At what share of Zn replaced by Co does ZnS (zinc blende) reach a lattice parameter a of 5.3888 Å, within 0.0010 Å? I worked it out with r2SCAN calculations in the unnamed plane-wave code. The only settings I can do runs at are 0, 6.25, 12.5 and 25 %.

First I tried 12.5 %. That gives 5.3776 Å. This is below the target, but one run isn't enough to know where to go, so the second run was at 6.25 %, giving 5.3833 Å. From a linear estimate on the last two runs, the target should be at about 0.2 %. I went with 0 %, the nearest option, and it gives 5.3892 Å. This is close enough to 5.3888 Å, so no further runs were needed.